### Search over thickness of a film with (010) faces for a target mean nearest-neighbour distance of Al2AsN (Cm)

For Al2AsN (Cm), I searched for the thickness of a film with (010) faces that brings the mean nearest-neighbour distance to 2.00 Å ± 0.01 Å. All runs used r2SCAN in VASP. In this setup, runs are possible only at 3.6, 5.4, 7.1 and 8.9 Å.

At 7.1 Å, the first result was 1.98 Å. With the value too low and only one run done, I chose 3.6 Å as a probe. It gave 1.95 Å.

That moved away from the target. I turned to the other side and tried 8.9 Å, which gave 2.00 Å. The result lies within the tolerance of the target, so no further runs are needed.

All of the runs above are summarized in the following table, in chronological order.

| thickness (Å) | mean nearest-neighbour distance (Å) |
|---|---|
| 7.1 | 1.98 |
| 3.6 | 1.95 |
| 8.9 | 2.00 |